The question here concerns GeSnC14 (P-4m2): for what pressure is its lattice parameter c equal to 3.932 Å, within 0.003 Å? I address it with PBE, as implemented in VASP. The available data are limited to the settings 0, 4, 8 and 16 GPa.

A first calculation at 16 GPa yields 3.883 Å. It is known that pressure usually shortens the lattice parameters. With the current value too low, this points me towards 4 GPa, where the result is 3.930 Å. The search ends at 4 GPa with 3.930 Å, within tolerance of the target, after two runs.